**Matching a desired maximum zone-centre phonon frequency without LO shift among crystals of space group R3m**

This search aims to find which of 11 crystals of space group R3m reaches a maximum zone-centre phonon frequency without LO shift of 598.9 cm⁻¹, to within 20.0 cm⁻¹. The calculations use PET-OMat-S in UPET 0.3.1, one crystal after another. What is known beforehand is the mean atomic mass of each crystal, listed in the table below.

| candidate | mean atomic mass (u) |
|---|---|
| GaBP2 | 35.62 |
| Hf2Ti2NbN5 | 61.57 |
| Mn2CoAuSb2 | 101.55 |
| V2MnCoSb2 | 76.55 |
| CrMo2Si2N5 | 37.01 |
| Si4Ge5Pb | 68.27 |
| Li4CuAuSb2 | 66.47 |
| Nb3CN | 60.95 |
| Ga2SbAs | 84.03 |
| CrCd2FePt2 | 120.47 |
| Al3Fe3S4O4 | 31.48 |

Among crystals of space group R3m, the mean atomic mass and the maximum zone-centre phonon frequency without LO shift tend to move in opposite directions in earlier results, so a higher mean atomic mass points to a lower maximum zone-centre phonon frequency without LO shift. This helps decide where to look.

First in line is V2MnCoSb2, with a calculated maximum zone-centre phonon frequency without LO shift of 293.4 cm⁻¹.

That is too low, so the next candidate should have a lower mean atomic mass: GaBP2, with 35.62 u. It gives 710.6 cm⁻¹.

On a linear estimate from the last two results, the target lies at a mean atomic mass near 46.58 u. CrMo2Si2N5, with 37.01 u, is the closest of the remaining crystals and gives 702.2 cm⁻¹.

That is too high, so the next candidate should have a higher mean atomic mass: Nb3CN, with 60.95 u. It gives 606.1 cm⁻¹.

This is within the tolerance of the target value, so this crystal is the answer.